Calculations with PBE in CP2K are used to establish the pressure that gives Rb2BrF (P4/mbm) a band gap of 3.708 eV, to within 0.080 eV. Only the settings 0, 2, 4 and 8 GPa can be used for runs.

The first run, at 8 GPa, gives 4.671 eV. The first run was made at an extreme of the available settings, and the value obtained was too high. Only the settings on one side therefore remain, and 2 GPa is taken next. It gives 3.947 eV. The last two runs, joined by a straight line, put the target at roughly 0.0 GPa. The run is made at 0 GPa, the nearest available setting, and gives 3.528 eV. Between the neighbouring settings 0 GPa and 2 GPa no further setting is available, and the target of 3.708 eV falls between their results. Neither result is within the tolerance. The best approximation is 3.528 eV, obtained at 0 GPa. By interpolation along a straight line, the target would be reached at about 0.9 GPa.

The calculations referred to above are collected in the table that follows, listed in sequence.

\begin{tabular}{lr}
\hline
pressure (GPa) & band gap (eV) \\
\hline
8 & 4.671 \\
2 & 3.947 \\
0 & 3.528 \\
\hline
\end{tabular}